Adjusting biaxial strain in the (001) plane to reach a target density for Si4Sn (I-4m2)

Calculations with GFN1-xTB in tblite 0.8.0 are used to find the biaxial strain in the (001) plane that gives Si4Sn (I-4m2) a density of 3.181 g/cm³, with a tolerance of 0.006 g/cm³. Runs are available at -2, -1, 0, +1 and +2 % and at no intermediate or further settings.

The first calculation is done at 0 % and gives 3.239 g/cm³. So far the result is too high. From physics, stretching a crystal usually lowers its density. Accordingly, +2 % was run next, and it gave 3.182 g/cm³. Since this is close enough to 3.181 g/cm³, the search is complete.